This part looks for the biaxial strain in the (0001) plane that gives Zn2SeS (P3m1) a volume per atom of 21.4 Å³, within 0.1 Å³. All runs use PBEsol in VASP. The workflow supports runs at 0, +1, +2 and +3 % and at no other settings.

At 0 %, the first run gives 20.8 Å³. With the value too low at this point, the physics helps: stretching a crystal usually gives it more volume. Following that, the next setting is +2 %, which gave 21.4 Å³. That falls within the tolerance, which finishes the search after two runs.